Tuning the minimum direct gap of HfSe2 (CdI2 type) by pressure

Calculations with B3LYP in PySCF are used to find at which pressure the minimum direct gap of HfSe2 (CdI2 type) equals 2.483 eV, within 0.020 eV. All structures used here had previously been relaxed with r2SCAN+D3(BJ). Calculations are available only at 0, 1, 2, 3 and 4 GPa.

The calculation at 0 GPa, the first in the series, gives 2.747 eV. At the first setting, which lies at the edge of the range, the value was too high. The search continues on the only side left, with 1 GPa, and the result is 2.647 eV. A linear estimate from the two latest runs gives about 2.6 GPa. Running at 3 GPa, the closest available setting, yields 2.486 eV. This meets the target of 2.483 eV within the tolerance, which ends the search.